In this example we had 9 films that contain molybdenum and wanted to find one with a density of states near the Fermi level of 0.886 states/eV per atom, within 0.020 states/eV per atom. We calculated the density of states near the Fermi level with PBEsol in the unnamed code, one candidate at a time.

We began by looking up the mean nearest-neighbour distance of each candidate, which earlier calculations had already provided. These values are collected here.

```
candidate	crystal structure	film	mean nearest-neighbour distance (Å)
TaMo3N4(010)	C2/m	4.3 Å	2.079
Ta6Mo(001)	C2/m	21.7 Å	2.754
TiAlMoC(11-20)	P-3m1	4.5 Å	2.196
Ti3Al2Mo5(010)	–	12 Å, Al at the surface	2.639
CoMo(101)	P4/mmm	17.0 Å	2.544
MoSiC2(11-20)	P3m1	7.7 Å	1.886
TiMo8(100)	I4/mmm	9.4 Å	2.600
Ti3V10Mo2C10(11-20)	–	7 Å, Mo at the surface	1.975
Al3Ru4Mo(100)	I4/mmm	6.4 Å	2.552
```

Our choice was guided by earlier results for films that contain molybdenum. In those, a larger mean nearest-neighbour distance had mostly come with a higher density of states near the Fermi level.

We began with MoSiC2(11-20) and obtained a density of states near the Fermi level of 0.478 states/eV per atom.

We were below the target. Following the rule of thumb, we tried Al3Ru4Mo(100), whose mean nearest-neighbour distance of 2.552 Å is larger. The result was 0.962 states/eV per atom.

Using a linear estimate from the last two results, we expected the target at a mean nearest-neighbour distance of about 2.447 Å. Among the remaining candidates, CoMo(101) was nearest, at 2.544 Å. It gave 0.874 states/eV per atom.

Since this matched the target of 0.886 states/eV per atom closely enough, we had found the crystal we wanted.